# Search among crystals of three elements for a crystal with a prescribed shear modulus

The search concerned 12 crystals of three elements. A shear modulus of 106.5 GPa, with a tolerance of 3.0 GPa, was to be found, and the candidates were calculated one at a time at the SevenNet-0 level with SevenNet. From earlier calculations, the following values of mean nearest-neighbour distance are available for the candidates.

```
candidate	mean nearest-neighbour distance (Å)
TaSi7C8 (R3m)	1.90
LuHS (P4/nmm)	2.43
FeCoPd4 (Cm)	2.59
Mg5Sn2O7 (C2/m)	2.07
CoSiGe (P4/nmm)	2.37
CoNi2Pd (P-6m2)	2.48
CdSiAs2 (I-42d)	2.47
ScInN2 (P4/mmm)	2.30
Ni3Sn2Bi2 (Cm)	2.64
In2CuAu3 (P4mm)	2.78
Zr3Nb3Hg2 (R32)	2.81
Zn3Te2Se (P3m1)	2.59
```

Among crystals of three elements, a larger mean nearest-neighbour distance has mostly been found together with a lower shear modulus in earlier results. The choice of the next candidate is guided by this.

The search was started with Zn3Te2Se. Its shear modulus was found to be 16.7 GPa. The value falls short of the target. Accordingly, TaSi7C8, whose mean nearest-neighbour distance is smaller at 1.90 Å, was calculated next and yielded 104.8 GPa. This crystal meets the tolerance and is recorded as the result of the search, which required two runs.